Calculations with r2SCAN in VASP are used to find the biaxial strain in the (110) plane at which Al4SbAs2P (I-4) has a band gap of 1.34 eV, within 0.01 eV. Runs are available only at the following settings: 0, +0.8, +1.6 and +2.4 %.

Starting at +1.6 %, the run returns 1.29 eV. With one result too low and no direction known, the next run goes to +2.4 %. It gives 1.24 eV.

From the last two runs, a linear estimate places the target at about +0.80 %. At +0.8 %, the nearest setting available, the result is 1.34 eV. The target of 1.34 eV is met within the tolerance after three runs.